Screening crystals that contain strontium for a chosen density of states near the Fermi level

In this exercise, the density of states near the Fermi level of 10 crystals that contain strontium is calculated candidate by candidate with PBEsol in CP2K 2026.2, until one is found at 0.38 states/eV per atom within 0.02 states/eV per atom. Earlier calculations provide the mean nearest-neighbour distance for every candidate. These values are collected below.

| candidate | mean nearest-neighbour distance (Å) |
|---|---|
| Sr2LiPt (R3m) | 2.867 |
| SrNbO3 (cubic perovskite) | 2.185 |
| KSrNbBiO6 (F-43m) | 2.203 |
| SrPtSn3 (I4mm) | 2.837 |
| Sr2NbSnO6 (P4/mmm) | 2.200 |
| Sr2ZnPt (R3m) | 2.874 |
| SrCaNb2O6 (P4/mmm) | 2.175 |
| SrNiAgP2 (I-4m2) | 2.535 |
| Sr2PdS3 (Immm) | 2.548 |
| SrCr2As2 (I4/mmm) | 2.644 |

Earlier results for crystals that contain strontium show that those with a larger mean nearest-neighbour distance mostly have a higher density of states near the Fermi level as well. This guides the choice of the next candidate. We begin with SrCaNb2O6, for which the calculation gives 0.24 states/eV per atom. Since the value is too low, the next candidate should have a larger mean nearest-neighbour distance. We choose SrNiAgP2 (2.535 Å), which gives 0.30 states/eV per atom. The result falls short of the target. We therefore turn to SrCr2As2, whose mean nearest-neighbour distance is larger at 2.644 Å, and obtain 0.71 states/eV per atom. From a linear estimate based on the last two results, the target should lie at a mean nearest-neighbour distance of about 2.556 Å. The nearest candidate left is Sr2PdS3 (2.548 Å), which gives 0.39 states/eV per atom. This meets the requirement, and the search is complete after four runs.